# Crystals of space group Fm-3m: screening by density of states near the Fermi level

9 crystals of space group Fm-3m. Looking for a density of states near the Fermi level of 0.99 states/eV per atom (within 0.03 states/eV per atom). One calculation per candidate, MS2 in VASP. Structures were relaxed beforehand with a different method, r2SCAN.

Candidates and their mean atomic mass, known in advance:

| candidate | mean atomic mass (u) |
|---|---|
| Ba2MnMoO6 | 52.2 |
| K2TaBr6 | 82.1 |
| K2TeBrF6 | 40.0 |
| Cs2TeBrF6 | 58.7 |
| Rb2TeBrF6 | 49.2 |
| Sr2NbPbO6 | 57.1 |
| Tl2WCl6 | 89.5 |
| LiPt7 | 171.6 |
| Ba2CoMoO6 | 52.6 |

We pick using a trend seen before in crystals of space group Fm-3m. Those with a higher mean atomic mass mostly have a higher density of states near the Fermi level. The trend is not assumed beyond crystals of space group Fm-3m.

1. Cs2TeBrF6 first. Result: 0.41 states/eV per atom.
2. Under target, so higher mean atomic mass next. Candidate Tl2WCl6, mean atomic mass 89.5 u. Result: 1.21 states/eV per atom.
3. Linear estimate for mean atomic mass: 81.0 u. K2TaBr6 is closest among those left, with 82.1 u. Value 1.00 states/eV per atom.

This is the one. We stop here.